The target is a density of states near the Fermi level of 1.3 states/eV per atom, within 0.1 states/eV per atom. The candidates are 11 crystals that contain titanium. Each run uses PBEsol in Quantum ESPRESSO 7.5 on one candidate. Previous calculations provide the mean nearest-neighbour distance of all candidates. The table below lists them.

| candidate | mean nearest-neighbour distance (Å) |
|---|---|
| TiCo2Ir (P4/mmm) | 2.5711 |
| TiNiWMo (F-43m) | 2.6450 |
| Ti3PbB (Pm-3m) | 2.3293 |
| TiTaSi4 (Amm2) | 2.5017 |
| ZrTi3Si2Ge2 (Pm) | 2.5427 |
| TiTa2NbC4 (Cm) | 2.1870 |
| ZrTi2TaN4 (P4mm) | 2.1023 |
| Ti3Ag (P6_3/mmc) | 2.8079 |
| TiAlCu2 (P4mm) | 2.5238 |
| TiAs (rock salt) | 2.5629 |
| HfTiN2 (Pmmn) | 2.1495 |

The choice of candidates is guided by earlier results. For crystals that contain titanium, those with a larger mean nearest-neighbour distance mostly have a higher density of states near the Fermi level.

The first run is for TiCo2Ir. It gives 1.1 states/eV per atom. This result is too low. A crystal with a larger mean nearest-neighbour distance is therefore next. This is TiNiWMo, with a mean nearest-neighbour distance of 2.6450 Å. It gives 1.3 states/eV per atom. This value is close enough to the target. No further crystal is checked.